Calculations with PBE in GPAW 26.7.0 were used to find the share of Cl replaced by S at which the maximum atomic spin moment of RbVCl3 (P6_3/mmc) is 2.478 μB, within 0.009 μB. Only 0, 5.56, 8.33 and 16.67 % can be run, and nothing in between.

First run, at 8.33 %: 2.407 μB. Too low. With a single point the direction is unknown, so a second run at 5.56 %: 2.454 μB. That step went the right way but not far enough, so next is 0 %: 2.497 μB. Between 0 % and 5.56 % there is no other available setting, and the target, 2.478 μB, lies between their results without either one being within the tolerance. 0 % comes closest with 2.497 μB. Interpolating linearly gives roughly 2.5 % for the target.

Each run mentioned above is listed below, in the order it was performed.

\begin{tabular}{lr}
\hline
share replaced (\%) & max. spin moment of an atom (μB) \\
\hline
8.33 & 2.407 \\
5.56 & 2.454 \\
0 & 2.497 \\
\hline
\end{tabular}